The question here is which biaxial strain in the (001) plane brings the density of CoNi2Ge6 (I4/mmm) to 7.22 g/cm³, within 0.01 g/cm³. We answer it with PBE calculations in VASP 6.6.1. Results can be obtained for -1, -0.5, 0, +0.5 and +1 % and nothing in between.

At +1 %, the first calculation comes out at 7.16 g/cm³. The value so far is too low. Since stretching a crystal usually lowers its density, the next setting to try is 0 %, which gives 7.22 g/cm³. This is close enough to the target of 7.22 g/cm³, and the search stops.